Calculations with PBE in VASP 6.6.1 show at which biaxial strain in the (001) plane the mean nearest-neighbour distance of HfTa2Nb4N7 (Cm) comes to 2.1882 Å, within 0.0005 Å. We can compute results at -0.5, 0, +0.5 and +1 %, and at no other setting.

A first run at -0.5 % gives 2.1807 Å. The value so far is too low. It is known that stretching a crystal usually moves its atoms apart. The next run therefore used +0.5 % and gave 2.1881 Å. This is within the tolerance, and the search ends.